# Adjustment of strain along [001] under uniaxial stress to reach a chosen volume per atom for AlBAs2 (I2_12_12_1)

For AlBAs2 (I2_12_12_1), the strain along [001] under uniaxial stress is sought at which the volume per atom comes to 18.44 Å³, with a tolerance of 0.01 Å³. Each run uses MACE-MPA-0 as implemented in MACE. The available runs are restricted to the settings -3, -2, -1 and 0 %.

The first run, at 0 %, gives 18.47 Å³. It is known that stretching a crystal usually gives it more volume. With the present value too high, the appropriate next setting is -2 %, and it gives 18.33 Å³.

With the target between the values obtained at -2 % and 0 %, the next run is placed at -1 %. The result is 18.40 Å³. The results for -1 % and 0 % enclose the target of 18.44 Å³, but both miss it by more than the tolerance, and no other setting lies between them. The best available result is 18.47 Å³, for 0 %. A linear estimate puts the target at about -0.4 %.

For reference, the complete sequence of runs is tabulated below.

| strain (%) | volume per atom (Å³) |
|---|---|
| 0 | 18.47 |
| -2 | 18.33 |
| -1 | 18.40 |